The aim here is to find the biaxial strain in the (100) plane at which InTe (I4/mcm) has a minimum direct gap of 0.224 eV, within 0.006 eV, using HSE06 calculations in the unnamed code. The workflow supports runs at the following settings only: -2.4, -1.6, -0.8 and 0 %.

We start at −0.8 %, which gives 0.298 eV. Too high. A single run cannot indicate the direction of change, so we try 0 % next, which gives 0.353 eV.

A linear estimate from the last two results puts the target at roughly −1.88 %, so the next run is at −1.6 %. It gives 0.256 eV. The last two runs, joined by a straight line, point to about −2.13 %. Running at the nearest available setting, −2.4 %, gives 0.225 eV. As this falls within the tolerance, the search is complete after four runs.